The target is a volume per atom of 28.38 Å³ for Si2Bi2O (I4/mmm), within 0.10 Å³, and the variable to adjust is the pressure. Each run was a calculation with PBE+D3(BJ) in VASP. Because the available runs cover just 0, 1, 2 and 3 GPa, the question can only be answered to the resolution of these settings.

A first run was made at 0 GPa, and the result is 29.77 Å³.

It is known that pressure lowers the volume per atom. As the result up to this point was too high, this pointed towards 1 GPa, which gave 29.04 Å³.

A straight line through the last two runs reaches the target at about 1.9 GPa. The nearest available setting is 2 GPa, which gives 28.38 Å³.

This is close enough to 28.38 Å³ to meet the tolerance, and so the search ended.